For AlInCu2O4 (P2/m), the task is to find the pressure at which the band gap comes to 2.56 eV, give or take 0.01 eV. The runs were done with HSE06 in VASP. For the crystal structures, a relaxation with another method, PBEsol, was done first. Keep in mind that we can only run the calculations at 0, 1.5, 3 and 4.5 GPa, so the answer has to be one of those settings.

I started at 0 GPa, which gives 2.52 eV.

Starting at an extreme setting has a useful consequence here: the value was too low, so every remaining candidate lies on the same side. The next run used 1.5 GPa and returned 2.56 eV. That is close enough to 2.56 eV, so no further runs were needed.